For ZrHf3O8 (Pmm2), we look for the strain along [001] under uniaxial stress that gives a uniaxial stress of −3.47 GPa within 0.40 GPa, using LDA calculations in VASP. We restrict the calculations to the settings -1, -0.5, +0.5 and +1 %, since the setup admits no others.

The first run, at −0.5 %, gives −1.82 GPa. So far the value is too high. We know that more stretching needs more tensile stress. The next run therefore uses −1 % and returns −3.72 GPa. This is close enough to the target of −3.47 GPa, and the protocol ends after two runs. The runs bracket −3.47 GPa, and interpolation places it at approximately −0.934 %.